The volume per atom of Se (P3_121) as a function of biaxial strain in the (0001) plane

For Se (P3_121), we need the biaxial strain in the (0001) plane at which its volume per atom comes to 24.233 Å³ within 0.040 Å³. We find it with PBE+D3(BJ) runs in the unnamed code. Only the settings -2.25, -1.5, -0.75 and 0 % are available for runs.

We start at 0 % and obtain 24.485 Å³. The value so far is too high. Since stretching a crystal usually gives it more volume, the next run uses -0.75 %, which gives 24.219 Å³.

That is close enough to the target of 24.233 Å³, and the search stops here. Between the runs, an interpolation puts exactly 24.233 Å³ at about -0.711 %.